At which biaxial strain in the (001) plane the electron mean free path at 300 K of Ti2N (rutile) comes to 5.81 nm, within 0.07 nm, is settled here by calculations with PBEsol in the unnamed plane-wave code. Within this work, runs are possible at 0, +1.2, +2.4 and +3.6 % and at no other settings.

With 0 % as the first setting, the result is 6.35 nm. A value that is too high at an end of the range leaves just one direction to go. So the search moves to +2.4 %. This run gives 5.37 nm. The last two runs, joined by a straight line, place the target at about +1.3 %. At +1.2 %, the nearest setting to that, the result is 5.86 nm. This meets the target: at +1.2 %, the result is 5.86 nm, reached after three runs.